Determination of the biaxial strain in the (001) plane that gave ZnCoNiSn (P4mm) the wanted mean nearest-neighbour distance

The objective was a mean nearest-neighbour distance of 2.589 Å (tolerance 0.002 Å) for ZnCoNiSn (P4mm), adjusted through the biaxial strain in the (001) plane. Runs were done in SIESTA with PBE. The available runs covered -2.4, -1.2, 0, +1.2 and +2.4 %, and nothing in between or beyond.

Run one was done at −1.2 % and gave 2.584 Å. It was known that stretching a crystal usually moves its atoms apart. As the current value was too low, the search moved to +1.2 %, which gave 2.608 Å. The target lay between the results at −1.2 % and +1.2 %, so 0 % was run next. It gave 2.595 Å. The search was closed with no setting inside the tolerance. Results for −1.2 % and 0 %, which were neighbours in the available set, lay on either side of 2.589 Å. −1.2 % gave the closer value, 2.584 Å. A straight-line fit between them reached the target at approximately −0.7 %.